We look for the biaxial strain in the (0001) plane that brings the in-plane stress of NbAl10W (P312) to -2.114 GPa, allowing a tolerance of 0.400 GPa. The calculations use MACE-MPA-0 in MACE 0.3.16. Calculations are available only at -1.5, -0.75, +0.75 and +1.5 %, so the answer has to be one of these settings.

The search opens with a run at +0.75 %, which gives 2.004 GPa. With the value too high, the relevant fact is that more stretching needs more tensile stress. Accordingly the next run uses -1.5 %, giving -4.586 GPa.

The linear estimate from the last two runs is about -0.66 %. The nearest setting we can use is -0.75 %, giving -2.175 GPa. That is close enough to -2.114 GPa, and the search stops after three runs.